The aim was to find the pressure at which the volume per atom of P (Pa-3) reached 13.884 Å³, within 0.030 Å³. This was determined by calculations with r2SCAN+D3(BJ) in GPAW 26.7.0. Only the settings 0, 1.5, 3, 4.5 and 6 GPa were accessible to the calculations.

Starting at 3 GPa, the calculation gave a value of 13.792 Å³. The current value was too low, and because pressure lowers the volume per atom, the search turned to the side this implied. At 0 GPa the result was 34.537 Å³.

With the target enclosed by the runs at 0 GPa and 3 GPa, the next calculation was carried out at 1.5 GPa and yielded 13.938 Å³. Although the settings 1.5 GPa and 3 GPa were neighbours whose results enclosed the target of 13.884 Å³, neither result fell within the tolerance. The nearest value, 13.938 Å³, came from 1.5 GPa. A linear estimate between the two put the target at about 2.1 GPa.